### Picking a crystal by its band gap from among crystals of three elements

Among 12 crystals of three elements, I looked for a band gap of 8.50 eV to within 0.20 eV, calculating one candidate at a time with B3LYP in VASP 6.6.1. The atomic positions and cells had been relaxed with PBEsol before I ran these calculations.

I started from the known mean atomic mass of each candidate:

| candidate | structure | mean atomic mass (u) |
|---|---|---|
| ZrHf3O8 | Cmmm | 63 |
| AlHO2 | Pmn2_1 | 15 |
| Al2InSb3 | I-4m2 | 89 |
| ZnCd3S4 | P-43m | 66 |
| MgV2O6 | C2/m | 25 |
| Zn2FeH6 | Fm-3m | 21 |
| SiSnC2 | P6_3mc | 43 |
| TiGeO4 | Cmmm | 31 |
| SrZrO3 | cubic perovskite | 45 |
| ZrTiO4 | C2/m | 34 |
| Sc2AlN3 | C2/m | 26 |
| In2AsP | P-4m2 | 84 |

To pick the next candidate, I leaned on a pattern seen in earlier results for crystals of three elements: where the mean atomic mass is higher, the band gap is mostly smaller.

The search opens with SiSnC2, whose band gap turns out to be 3.06 eV. That is too low, so next comes a crystal with a lower mean atomic mass: AlHO2, with 15 u. It gives 8.46 eV. This is the crystal I was looking for, and the search ends after two runs.